# Locating a target median optical transition energy for Zr2PtS6 (P-31m) by scanning the biaxial strain in the (0001) plane

At which biaxial strain in the (0001) plane does Zr2PtS6 (P-31m) attain a median optical transition energy of 4.94 eV, within 0.01 eV? HSE06+D3 calculations in VASP address this. The accessible settings are limited to -1, 0, +1 and +2 %.

The first run, at -1 %, gives 4.88 eV. Here the first setting, taken from one end of the range, gave too low a result. Consequently, the search moves to 0 %, which gives 4.92 eV. Further along, at +1 %, the result is 4.95 eV. This value is within the tolerance, and the search stops here after three runs.

The table below collects every run reported here, ordered as carried out.

| strain (%) | median optical transition energy (eV) |
|---|---|
| -1 | 4.88 |
| 0 | 4.92 |
| 1 | 4.95 |